Among 11 crystals of space group Cmmm, we want one whose maximum zone-centre phonon frequency without LO shift is 274.0 cm⁻¹, within 30.0 cm⁻¹. The maximum zone-centre phonon frequency without LO shift comes from PBEsol calculations in VASP 6.6.1, one crystal at a time. For each candidate, the volume per atom is known from earlier work. Here are the values.

| candidate | volume per atom (Å³) |
|---|---|
| Cs5Br2Cl3 | 35.6 |
| WMo3 | 15.5 |
| Al3Ni5 | 11.3 |
| Hf4CN | 15.5 |
| BaSrO4 | 15.0 |
| HfSiGe2O8 | 9.7 |
| SiSn3O8 | 11.0 |
| Ge3SnO8 | 10.1 |
| TaNbAl6 | 15.6 |
| TiSi3O8 | 8.5 |
| TiNbGe2 | 16.0 |

Among crystals of space group Cmmm, the maximum zone-centre phonon frequency without LO shift is mostly lower where the volume per atom is larger. This is known from earlier results. We choose candidates with it in mind.

First we calculate Ge3SnO8. Its maximum zone-centre phonon frequency without LO shift is 803.1 cm⁻¹.

The result is too high. Next comes a crystal with a larger volume per atom. We take TaNbAl6 (15.6 Å³) and get 397.2 cm⁻¹.

A straight line through the last two results reaches the target at a volume per atom of about 17.3 Å³. The nearest remaining candidate is TiNbGe2, with 16.0 Å³. We get 288.6 cm⁻¹.

This value is close enough to 274.0 cm⁻¹. We have found our crystal.